Choosing the biaxial strain in the (11-20) plane for a target density in Au (hcp)

For Au (hcp), we search for the biaxial strain in the (11-20) plane that gives a density of 18.094 g/cm³, with a tolerance of 0.020 g/cm³. The calculations use PET-OMat-S in UPET 0.3.1. The available settings are -1.6, -0.8, 0, +0.8 and +1.6 %. Nothing in between can be computed.

The first run, at -1.6 %, gives 18.277 g/cm³.
The result so far is too high. Since stretching a crystal usually lowers its density, the next run uses 0 %, which gives 18.195 g/cm³.
A linear estimate from the last two runs points to about +1.97 %. We take +1.6 %, the closest available setting, and get 18.059 g/cm³.
The target lies between the results at 0 % and +1.6 %, so we try +0.8 %, which lies in between. It gives 18.142 g/cm³.
No available setting hits the target. The settings +0.8 % and +1.6 % are neighbours, and 18.094 g/cm³ falls between their results without either coming close enough. The best we have is +1.6 %, which gives 18.059 g/cm³. Interpolating linearly between them, the target would be reached at about +1.26 %.